## The band gap of crystals of space group C222: locating a match

Which of 14 crystals of space group C222 has a band gap of 2.120 eV, within 0.200 eV? We calculate the band gap one candidate at a time with LDA in GPAW 26.7.0. We take the crystal structures from an earlier relaxation with PBE.

The candidates and their known mean atomic masses:

<table>
<tr><th>candidate</th><th>mean atomic mass (u)</th></tr>
<tr><td>Al4Ga2SbAs4P</td><td>58.32</td></tr>
<tr><td>W2MoSi6</td><td>70.24</td></tr>
<tr><td>ZrHf3O8</td><td>62.89</td></tr>
<tr><td>Fe2SeS</td><td>55.68</td></tr>
<tr><td>Ti2SnO6</td><td>34.49</td></tr>
<tr><td>ZrHfTi2O8</td><td>41.12</td></tr>
<tr><td>AgPdSn8</td><td>116.40</td></tr>
<tr><td>HfSi2O6</td><td>36.74</td></tr>
<tr><td>ZrTi3O8</td><td>30.23</td></tr>
<tr><td>Hf2GeO6</td><td>58.40</td></tr>
<tr><td>CuPdSn8</td><td>111.96</td></tr>
<tr><td>Ti2GeO6</td><td>29.37</td></tr>
<tr><td>Si2Ge3Pb</td><td>80.21</td></tr>
<tr><td>Zr2GeO6</td><td>39.01</td></tr>
</table>

Earlier results for crystals of space group C222 show that those with a higher mean atomic mass mostly have a smaller band gap. We use this to guide the choice.

The search begins with HfSi2O6 and obtains 4.706 eV. That is too high, so we take a crystal with a higher mean atomic mass: W2MoSi6, with 70.24 u. It gives 0.000 eV. Fitting a straight line to the last two results places the target at a mean atomic mass of about 55.15 u. Fe2SeS, at 55.68 u, is the closest of those left, and its result is 0.000 eV. We need a lower mean atomic mass and take Zr2GeO6, with 39.01 u. It returns 4.303 eV. A linear estimate from the last two results suggests a mean atomic mass of roughly 47.47 u. The closest remaining candidate is ZrHfTi2O8 (41.12 u), which yields 2.156 eV. That matches the target 2.120 eV within the tolerance, and the search stops at this crystal after five runs.